The question here is which of 10 crystals that contain indium reaches a minimum direct gap of 0.580 eV, within 0.040 eV. Candidates are calculated one after the other with PBEsol+D3, using SIESTA.

The following table collects the volume per atom of the candidates, as found in earlier calculations.

<table>
<tr><th>candidate</th><th>structure</th><th>volume per atom (Å³)</th></tr>
<tr><td>Zn2In2O5</td><td>P6_3/mmc</td><td>12.9</td></tr>
<tr><td>InAlN2</td><td>P-4m2</td><td>12.8</td></tr>
<tr><td>Al5InSb6</td><td>P31m</td><td>30.0</td></tr>
<tr><td>In5As2P3</td><td>R3m</td><td>26.5</td></tr>
<tr><td>In2HgTe4</td><td>I-4</td><td>33.3</td></tr>
<tr><td>ZnIn2SnO6</td><td>R3</td><td>12.1</td></tr>
<tr><td>In4Se3S</td><td>R3m</td><td>28.0</td></tr>
<tr><td>ZnIn2O4</td><td>spinel</td><td>12.7</td></tr>
<tr><td>InSbSe3</td><td>R3m</td><td>25.1</td></tr>
<tr><td>InSe</td><td>R3m</td><td>28.8</td></tr>
</table>

Within crystals that contain indium, previous results show an opposite trend between the two properties: as the volume per atom increases, the minimum direct gap mostly decreases. The next candidate is chosen with this in mind.

First, InSe is calculated. Its minimum direct gap is 0.202 eV. Too low, so the next choice is InSbSe3, whose volume per atom is smaller (25.1 Å³). The result is 0.568 eV. It matches the target of 0.580 eV, so the search ends here.